ZrTi2O6 (C2): adjusting the biaxial strain in the (100) plane to set the band gap

To find the biaxial strain in the (100) plane at which ZrTi2O6 (C2) has a band gap of 3.67 eV (within 0.01 eV), I ran PBEsol calculations in VASP. The set of possible settings is fixed: -1.5, -0.75, 0, +0.75 and +1.5 %.

A first calculation at −1.5 % returns 3.83 eV. The first result, taken at the outermost setting, exceeded the target. The search can only move one way from there, so 0 % followed, giving 3.75 eV.

Drawing a straight line through the last two results gives roughly +1.50 %. The next run is at +1.5 %, the nearest available setting, and gives 3.68 eV. With this result inside the tolerance, the search is complete after three runs.